## Finding the biaxial strain in the (001) plane at which HfNbGe4 (F222) reaches a given density

The task is to determine at which biaxial strain in the (001) plane the density of HfNbGe4 (F222) comes to 9.239 g/cm³ within 0.040 g/cm³. Each run is a PBE calculation in GPAW. In this exercise the calculations can be carried out only at the settings -3, -1.5, 0, +1.5 and +3 %, so the answer must be chosen from among these values.

Starting at 0 %, we find 9.056 g/cm³.

At this stage the value is too low. It is known that stretching a crystal usually lowers its density, and so the setting −3 % should bring the value closer to the target. The run gives 9.475 g/cm³.

From a linear estimate through the last two runs, the target should lie near −1.3 %. The closest setting on offer is −1.5 %, which gives 9.260 g/cm³.

That settles it: −1.5 % gives 9.260 g/cm³, which meets the target of 9.239 g/cm³ after three runs.